## Finding the biaxial strain in the (0001) plane at which WS2 (P6_3/mmc) reaches the wanted density

We want to know at which biaxial strain in the (0001) plane the density of WS2 (P6_3/mmc) comes to 7.83 g/cm³, give or take 0.03 g/cm³. The calculations were done with GFN1-xTB in tblite 0.8.0. I should say that runs are possible at -1.5, 0, +1.5 and +3 % and at nothing in between.

I started at 0 %, which gave 8.04 g/cm³. The value so far is too high. Since stretching a crystal usually lowers its density, the next setting belongs on the side that corrects this, so I tried +3 %, which gives 7.66 g/cm³. The linear estimate from the two latest runs is about +1.7 %. At +1.5 %, the nearest setting available, the result was 7.84 g/cm³. This result is close enough to 7.83 g/cm³, so no further runs are needed. The search took three runs in total.